The target was a density of states near the Fermi level of 0.468 states/eV per atom for TiPdSi2 (Pmn2_1), with a tolerance of 0.002 states/eV per atom, and the setting to find was the thickness of a film with (100) faces. All runs used PBEsol in VASP. Only the settings 3.9, 5.9, 7.8 and 9.8 Å were available for runs, so I could not check anything in between.

I started at 9.8 Å, which gave 0.462 states/eV per atom.

The result from the first run, made at an end setting, was too low. Because no setting existed past that end, the search could only continue in one direction, and 7.8 Å gave 0.468 states/eV per atom. Since that was close enough to 0.468 states/eV per atom, no further runs were needed.